This memo tracks a search through 12 crystals that contain lithium for a density of 2.3 g/cm³, within 0.2 g/cm³. Each candidate is run separately with LDA in VASP 6.6.1. For reference, the known values of mean atomic mass are:

```
candidate           mean atomic mass (u)
NaLiCl2 (R-3m)                      25.2
LiMg2 (P-6m2)                       18.5
LiH (zinc blende)                    4.0
LiCl (wurtzite)                     21.2
Li3HS (Pm-3m)                       10.8
Li3SCl (Pm-3m)                      17.7
K3Li (Cu3Au type)                   31.1
LiCl (zinc blende)                  21.2
LiMg (Pmma)                         15.6
LiBr (rock salt)                    43.4
LiMo (CsCl type)                    51.4
LiRh (WC type)                      54.9
```

Earlier results for crystals that contain lithium show that a higher mean atomic mass mostly goes with a higher density. We use that to guide the choice.

First up is LiCl (wurtzite), with a density of 1.9 g/cm³. Below target, so on to NaLiCl2, where the mean atomic mass is higher (25.2 u). It gives 2.4 g/cm³. This is the crystal we were looking for, so the search stops after two runs.